At which biaxial strain in the (001) plane does the mean nearest-neighbour distance of HgCdSe2 (P-4m2) come to 2.639 Å, within 0.001 Å? This was determined from r2SCAN+rVV10 calculations in VASP. Apart from -4.5, -3, -1.5 and 0 %, no settings are accessible to the runs.

A first calculation was made at 0 %, giving 2.652 Å.

The value so far is too high. Since stretching a crystal usually moves its atoms apart, the next run uses -3 %, which gives 2.640 Å. The result is close enough to the target of 2.639 Å, and two runs were needed in total.